## Y2Sc2InN5 (R3m): finding the biaxial strain in the (11-20) plane that gives a target density

This study searches for the biaxial strain in the (11-20) plane that brings the density of Y2Sc2InN5 (R3m) to 5.99 g/cm³, to within 0.02 g/cm³, using PBE calculations in VASP. Runs can be performed at -4.5, -3, -1.5 and 0 %, and at no settings in between.

A first calculation at 0 % returns 5.74 g/cm³. At this point the result is too low. It is known that stretching a crystal usually lowers its density. This points the search toward -3 %, where the value is 5.99 g/cm³. The value is close enough to the target, and the search ends after two runs.